Here I determine the biaxial strain in the (010) plane at which LiAgS (Cmcm) reaches a density of 4.789 g/cm³, within 0.010 g/cm³, by calculation with LDA in VASP 6.6.1. For the calculations, I am limited to -2, -1, 0, +1 and +2 %.

My first calculation is at 0 %, and the result is 4.761 g/cm³. So far the value is too low. From physics, stretching a crystal usually lowers its density. I therefore continue with -2 %, and the result is 4.889 g/cm³.

Since the results at -2 % and 0 % bracket the target, I run next at -1 %, between the two, and get 4.824 g/cm³. Between the neighbouring settings -1 % and 0 % the result passes the target of 4.789 g/cm³, but neither comes close enough. The nearest is 0 % at 4.761 g/cm³. Interpolating linearly, I estimate the target would be reached at about -0.4 %.